## Locating the biaxial strain in the (010) plane at which AlCu (Pmmn) attains a target minimum optical phonon frequency

The aim is to find the biaxial strain in the (010) plane at which the minimum optical phonon frequency of AlCu (Pmmn) reaches 119.87 cm⁻¹, within 0.50 cm⁻¹. This is determined by a series of PBE calculations in VASP. Calculations are available only at the following settings: 0, +1.2, +2.4 and +3.6 %.

The search begins at 0 %, where the result is 115.31 cm⁻¹. The initial calculation was made at an extreme setting and produced a value below the target. This leaves only settings on one side, and the search proceeds to +1.2 %, for which the result is 118.61 cm⁻¹. The last step moved in the right direction but not far enough. The next run is therefore made further on, at +2.4 %, and gives 120.03 cm⁻¹. This value satisfies the tolerance, and the search therefore ends. Interpolated between the runs, the setting that gives exactly 119.87 cm⁻¹ lies near +2.26 %.